Problem: find the strain along [100] under uniaxial stress for which the calculated mean nearest-neighbour distance of Mg2NiO3 (Immm) lies within 0.001 Å of 2.087 Å. Method: r2SCAN, in the unnamed plane-wave code. Only the following settings are available for runs: -1.5, -1, -0.5 and 0 %.

We begin at −1.5 % and obtain 2.078 Å. Because stretching a crystal usually moves its atoms apart, a result that is too low points toward −0.5 %. Running at −0.5 %, we obtain 2.086 Å. With 2.086 Å at −0.5 %, the target is met. In total we needed two runs.